The question here is at which strain along [010] under uniaxial stress the transverse strain of PtRu7 (Fmm2) reaches -0.390 %, within 0.050 %, and calculations with PBEsol in VASP 6.6.1 are used to answer it. The search is confined to the settings -2, -1, +1 and +2 %, since these are the only ones at which a run can be made.

A first calculation at -2 % yields 0.499 %. It is known that a crystal that is stretched in one direction usually shrinks across it. With the current value too high, this fixes the side on which the search must continue, and the run with -1 % returned 0.237 %. Taking the last two results as lying on a straight line gives an estimate of about +1.4 % for the target. The closest setting available is +1 %, where the calculation gives -0.217 %. A straight line through the last two runs reaches the target at about +1.8 %. The nearest available setting is +2 %, which gives -0.421 %. That is close enough to -0.390 %, so no further run is needed.